# Which of the crystals of space group Pm-3m has the wanted entropy at 298 K

The question is which of the 14 crystals of space group Pm-3m reaches an entropy at 298 K of 47 J/(K·mol of atoms) within 1 J/(K·mol of atoms). Each candidate gets its own calculation with PET-OMAD-S in UPET. Earlier calculations give the volume per atom for each candidate. They are listed below.

\begin{tabular}{lr}
\hline
candidate & volume per atom (Å³) \\
\hline
LaRh3B & 15.2 \\
Sc3ZrN4 & 11.3 \\
Ti3NbH8 & 7.2 \\
Y3ScS4 & 19.6 \\
ScRh3B & 13.5 \\
Li8Se3S & 16.9 \\
YRh3B & 14.3 \\
Sn3PbTe4 & 31.7 \\
La4As3P & 28.5 \\
CdPb3F8 & 16.0 \\
Cs3RbF4 & 25.4 \\
Li4BrCl3 & 17.2 \\
CaMg3S4 & 18.8 \\
TaO & 12.2 \\
\hline
\end{tabular}

Among crystals of space group Pm-3m, those with a larger volume per atom mostly have a higher entropy at 298 K. Earlier results show this. The search uses it.

The first candidate is ScRh3B. Its entropy at 298 K comes out at 28 J/(K·mol of atoms). Since this falls short of the target, the search moves to a larger volume per atom. Cs3RbF4 has 25.4 Å³ and gives 46 J/(K·mol of atoms). This crystal matches the target. The search ends after two runs.